## Setting the biaxial strain in the (001) plane to obtain a given mean nearest-neighbour distance for ZrHf2CN2 (Imm2)

Using PET-OMAD-S in UPET, we determine the biaxial strain in the (001) plane at which ZrHf2CN2 (Imm2) attains a mean nearest-neighbour distance of 2.265 Å, to within 0.001 Å. We compute this quantity only at -1, 0, +1 and +2 %.

The first run, at 0 %, gives 2.255 Å. So far the value is too low. The known trend that stretching a crystal usually moves its atoms apart points toward +2 %, and the run there produces 2.267 Å. We place the next run at +1 %, between 0 % and +2 %, whose results bracket the target, and obtain 2.261 Å. The search ends without a match. Setting +2 % gives the closest result, 2.267 Å, while the target of 2.265 Å falls between the values for +1 % and +2 %. Interpolating linearly, we estimate that the target corresponds to about +1.7 %.